Calculations with PBE in VASP are used to locate the thickness of a film with (11-20) faces at which CdTe (wurtzite) has a minimum direct gap of 2.23 eV, within 0.04 eV. Calculations are available only at 4.7, 7, 9.4 and 11.7 Å.

A first calculation at 11.7 Å yields 1.40 eV. A value that is too low at the extreme setting of the range leaves only one direction open. The search continued with 9.4 Å and obtained 1.57 eV. The result approached the target but did not reach it. A further step to 4.7 Å gives 2.21 eV. This satisfies the tolerance around the target 2.23 eV, and the search concludes after three runs.

The following table summarises every run discussed above, listed in the order of execution.

```
thickness (Å)	minimum direct gap (eV)
11.7	1.40
9.4	1.57
4.7	2.21
```